Which of 12 crystals of three elements has a longitudinal speed of sound of 6.0 km/s, within 0.1 km/s? The longitudinal speed of sound is calculated with PET-OMat-S in UPET 0.3.1, one candidate at a time. The following table gives the known mean atomic mass of every candidate.

| candidate | structure | mean atomic mass (u) |
|---|---|---|
| GePb4Te5 | R-3m | 153.94 |
| TaRh6W | P4/mmm | 122.78 |
| Zr2Rh3Mo | R-3m | 97.85 |
| AlCu2Ir | R3m | 86.57 |
| IrMoO5 | Amm2 | 52.60 |
| Co2RhRu2 | R3m | 84.58 |
| FeNiPt2 | Pmmm | 126.17 |
| ZrPdSi2 | Pmc2_1 | 63.45 |
| In2Ni2Pd | P3m1 | 90.69 |
| NiPdBi2 | P-3m1 | 145.77 |
| AuIrS2 | R-3m | 113.33 |
| Ti3CrC2 | P6_3/mmc | 36.60 |

For crystals of three elements, previous results suggest a simple guide: where the mean atomic mass is higher, the longitudinal speed of sound is mostly lower. The candidates are picked with this in mind.

The first calculation, for NiPdBi2, gives a longitudinal speed of sound of 3.4 km/s. The value is too low. A lower mean atomic mass should help, so Co2RhRu2 (84.58 u) is next. Its result is 6.0 km/s. This crystal meets the target of 6.0 km/s, and the search stops after two runs.